# Looking through crystals that contain selenium to match a required longitudinal speed of sound

Among 12 crystals that contain selenium, the aim was to find one with a longitudinal speed of sound of 4.27 km/s, within 0.08 km/s. Each candidate was calculated separately with SevenNet-0 in SevenNet 0.13.0.

The known mean atomic mass of the candidates is listed in the next table.

```
candidate            mean atomic mass (u)
Zr3TiSe8 (Amm2)                     79.44
Bi2SeO6 (Ccce)                      65.88
Ca3MgSe4 (Pm-3m)                    57.55
ZnCd3Te2Se2 (Cmm2)                 101.97
ZnCd6Hg3Te8Se2 (C2)                126.02
Zn2TeSe (Pmn2_1)                    84.33
MnCdSe2 (I4_1/amd)                  81.32
Zn2Be2SeS3 (P3m1)                   40.49
PtSnSeS3 (Ima2)                     81.49
Ge6TeSe5 (Cm)                       79.85
Cd8Te4SeS3 (P3m1)                   99.05
Cd2SeSO8 (Pm)                       38.65
```

For crystals that contain selenium, earlier results had shown that a higher mean atomic mass mostly went with a lower longitudinal speed of sound. The next candidate was chosen with this in mind.

The first calculation was for ZnCd6Hg3Te8Se2, and the result was 2.87 km/s. Because the result was too low, the search turned to a lower mean atomic mass. Zn2TeSe, with a mean atomic mass of 84.33 u, gave 3.63 km/s. A linear estimate from the last two results placed the target at a mean atomic mass of about 49.22 u. The nearest candidate left was Ca3MgSe4 (57.55 u), which gave 4.72 km/s. A linear estimate based on the last two results gave a mean atomic mass of about 68.61 u. The closest remaining candidate, Bi2SeO6 at 65.88 u, gave 4.28 km/s. This crystal was therefore the one sought, found after four runs.